The question for Ta2O5 (Cmmm) is at which biaxial strain in the (001) plane its strain normal to the plane reaches -0.16 %, within 0.02 %. We answer it with PBEsol calculations in the unnamed code. The settings available for runs are -1.6, -0.8, +0.8 and +1.6 %, and only those.

We start at -1.6 % and get 0.18 %. So far the result is too high. We know that a crystal that is stretched in a plane usually gets thinner across it, so that points to +0.8 % as the next setting. It gives -0.09 %. A linear estimate from the last two points puts the target near +1.42 %, so we run the closest setting, +1.6 %, and get -0.17 %. The search ends here, since this is within the tolerance. Total: three runs.

The table below lists every run from this memo in the order it was carried out.

| strain (%) | normal strain (%) |
|---|---|
| -1.6 | 0.18 |
| 0.8 | -0.09 |
| 1.6 | -0.17 |